Target: a net spin moment per atom of 2.050 μB within 0.070 μB, among 11 crystals of space group P4/mmm. Each candidate is calculated in turn with r2SCAN in the unnamed code. The structures used here are those relaxed with PBEsol.

Values of density of states near the Fermi level for the candidates, taken from earlier calculations:

| candidate | DOS within 0.2 eV of the Fermi level (states/eV per atom) |
|---|---|
| Sr2RuPbO6 | 0.254 |
| CdCoPb2O4 | 0.537 |
| MnAl2Ir | 0.475 |
| Al2CoIr | 0.201 |
| Ba2VCrO6 | 0.286 |
| CoHgPb2O4 | 0.434 |
| Fe6AuPt | 0.954 |
| Sr2FeRuO6 | 0.217 |
| FeCo3 | 0.677 |
| Ba2MnCrO6 | 0.369 |
| Co3BN3 | 0.640 |

In earlier results for crystals of space group P4/mmm, the net spin moment per atom is mostly larger where the density of states near the Fermi level is higher. Candidates are chosen accordingly. For Co3BN3, the first candidate, the net spin moment per atom is 0.932 μB. This is too low, so a crystal with a higher density of states near the Fermi level comes next: Fe6AuPt, with 0.954 states/eV per atom. It gives 2.193 μB. To bring the value down, FeCo3 with a lower density of states near the Fermi level (0.677 states/eV per atom) is calculated next: 2.023 μB. The value falls inside the tolerance, so the search stops with this crystal.